The aim is to find, among 10 crystals of four elements, a crystal with a minimum direct gap of 0.89 eV, accepted within 0.09 eV. Each candidate is calculated separately with LDA, using SIESTA.

The table below lists the volume per atom of each candidate, taken from earlier calculations.

| candidate | structure | volume per atom (Å³) |
|---|---|---|
| Sr2NbInO6 | Fm-3m | 13.29 |
| SrCaSn2O6 | P4/mmm | 13.02 |
| Li2H2SO | Pm | 10.08 |
| AlGaInP3 | Imm2 | 21.65 |
| Ti2SnPbO6 | P4/mmm | 11.74 |
| Pb4Bi2Te2S5 | R-3m | 27.08 |
| Mg7PbTe2Se6 | Amm2 | 28.79 |
| Cs2RbTaS8 | I-42m | 26.67 |
| Cs2TaNbO6 | P4/mmm | 13.42 |
| Sr2ZrSnO6 | P4/mmm | 13.50 |

Among crystals of four elements, a larger volume per atom has mostly gone with a smaller minimum direct gap in earlier results. This trend guides the choice of candidates. For the first candidate, AlGaInP3, the calculation gives 1.49 eV. Because the value is too high, the search turns to Cs2RbTaS8, which has a larger volume per atom (26.67 Å³). The calculation gives 0.99 eV. The last two results, joined by a straight line, meet the target at a volume per atom of about 27.67 Å³. Of the remaining crystals, Pb4Bi2Te2S5 (27.08 Å³) is closest. It gives 0.15 eV. At this point the workflow stops. The rule used to choose candidates, together with the results gathered, places the wanted volume per atom between 26.67 Å³ and 27.08 Å³. None of the candidates not yet computed has a value in that interval, so no further run is started. The nearest result was that of Cs2RbTaS8, 0.99 eV.